SnSe (Pnma): tuning the ionisation energy through the number of layers

We seek the number of layers at which SnSe (Pnma) has an ionisation energy of 4.454 eV. A deviation of 0.005 eV is accepted. The ionisation energy is calculated with LAK, using VASP 6.6.1. Before these calculations, all structures were relaxed with rev-vdW-DF2. Only the settings 1, 2, 3 and 4 layers can be computed. Values between them are not available.

We begin at 1 layer. The result is 4.293 eV. The value from the first run is too low. That run used the outermost setting, so nothing lies further in that direction. We therefore turn to 2 layers, and obtain 4.424 eV. The direction was correct, yet the target was not reached. We continue to 3 layers. The result is 4.453 eV. The result is close enough to 4.454 eV. The search is complete after three runs.